## Which strain along the line at right angles to a shortest lattice vector under uniaxial stress gives InS (single layer) the minimum direct gap I want

The question here is which strain along the line at right angles to a shortest lattice vector under uniaxial stress gives InS (single layer) a minimum direct gap of 1.930 eV, within 0.010 eV. I calculated it with PBEsol in the unnamed code. The only settings available for runs are 0, +0.8, +1.6 and +3.2 %.

The first run, at 0 %, gives 1.983 eV. The next run uses +0.8 % and gives 1.931 eV. I chose it because the first run, made at the extreme setting, gave a result that was too high, so only settings on one side were left. This lies within the tolerance, which ends the search after two runs.